Finding a target density of states at the Fermi level among crystals of space group P-6m2

Question: which of 9 crystals of space group P-6m2 reaches a density of states at the Fermi level of 1.37 states/eV per atom, within 0.04 states/eV per atom? Candidates are taken one by one and calculated with PBE+D3(BJ) in VASP. The volume per atom of each candidate is known from earlier calculations:

| candidate | volume per atom (Å³) |
|---|---|
| NbMoSe2S2 | 19.1 |
| TaMoSe2S2 | 19.2 |
| NbTeS | 21.4 |
| TiMoS4 | 17.7 |
| TaTeS | 21.5 |
| ReTeS | 20.2 |
| HgSiN2 | 14.6 |
| WAsI | 20.7 |
| WSnSe2S2 | 20.7 |

Among crystals of space group P-6m2, a larger volume per atom has mostly gone with a higher density of states at the Fermi level in earlier results. The search uses this to pick candidates.

We start with HgSiN2. Its density of states at the Fermi level comes out as 0.46 states/eV per atom. Since the value lies below the target, we take TaMoSe2S2, whose volume per atom is larger at 19.2 Å³. Its result is 0.46 states/eV per atom. Below the target. Next is TaTeS, with a volume per atom of 21.5 Å³, which is larger. The calculation gives 1.40 states/eV per atom. That matches the target 1.37 states/eV per atom within the tolerance, and the search ends after three runs.